At which thickness of a film with (10-10) faces does the band gap of KAgBr2 (P-3m1) come to 1.998 eV, within 0.010 eV? PBEsol calculations in GPAW 26.7.0 were used to find out. The available runs covered 3.7, 7.3, 11 and 14.7 Å, and nothing in between or beyond.

Run one was done at 7.3 Å and gave 2.228 eV. The result exceeded the target, and a single run did not show which way to go. A second run at 11 Å gave 2.064 eV. Moving further in the same direction, a run at 14.7 Å yielded 1.992 eV. This satisfied the target value, 1.998 eV, within the tolerance. The search was stopped after three runs.